Our target is an effective electron mass of 0.33 mₑ, with a tolerance of 0.03 mₑ, somewhere among 9 crystals that contain scandium. We calculate the candidates one by one with r2SCAN in VASP 6.6.1. The crystal structures were relaxed beforehand with PBEsol, a different method from the one used for these values. The following table gives the minimum direct gap for each candidate, as obtained in earlier calculations.

\begin{tabular}{lr}
\hline
candidate & minimum direct gap (eV) \\
\hline
Sc2AlInN4 (P2/m) & 1.95 \\
ScAlGa2S6 (R3) & 2.07 \\
ScTaPb2O6 (Pmm2) & 3.08 \\
Y3Sc2B3N8 (Pm) & 1.17 \\
Lu2ScAlO6 (I4/m) & 4.16 \\
YSc2In2N5 (R3m) & 2.15 \\
ScAlO3 (R32) & 5.14 \\
Y2ScInN4 (P2/m) & 1.20 \\
ScTaPb2O6 (Amm2) & 3.24 \\
\hline
\end{tabular}

In earlier results for crystals that contain scandium, the effective electron mass has mostly been larger where the minimum direct gap is larger, so the minimum direct gap serves as a guide for picking candidates. The search begins with Lu2ScAlO6, whose effective electron mass is 0.89 mₑ. Since the value is too high, we pick ScTaPb2O6 (Amm2), whose minimum direct gap is smaller at 3.24 eV. The calculation gives 1.05 mₑ. The result for ScTaPb2O6 (Amm2) does not follow the rule of thumb and moves away from the target. We keep in mind that the minimum direct gap is not the only factor and go on. Since the value is too high, we pick Y2ScInN4, whose minimum direct gap is smaller at 1.20 eV. The calculation gives 0.32 mₑ. That settles it after three runs: this crystal is the one we were looking for.